This study seeks the biaxial strain in the (001) plane that brings the electronic permittivity of Li2WO4 (spinel) to 3.452, within 0.005, by means of PBEsol calculations with VASP. Calculations could be carried out only at -2.4, -1.2, 0, +1.2 and +2.4 %.

We begin at 0 %, which gives 3.430.

Because the value is too low and one run alone does not reveal which way to proceed, a second calculation at +2.4 % is carried out. It returns 3.377.

A straight line through the last two runs reaches the target at approximately -1.0 %. The nearest available setting, -1.2 %, gives 3.453.

This falls within the tolerance, and the search is accordingly concluded.